This section determines which biaxial strain in the (0001) plane brings the density of InAg3Au (R3m) to 11.40 g/cm³ within 0.01 g/cm³, using r2SCAN in VASP 6.6.1. Calculations are available only at -1.5, -0.75, 0, +0.75 and +1.5 %.

The initial run is made at 0 % and gives 11.33 g/cm³. It is known that stretching a crystal usually lowers its density. Given a result that is too low, the search continued with -0.75 %, which gave 11.40 g/cm³. The result is close enough to 11.40 g/cm³ to lie within the tolerance, so the search stops here.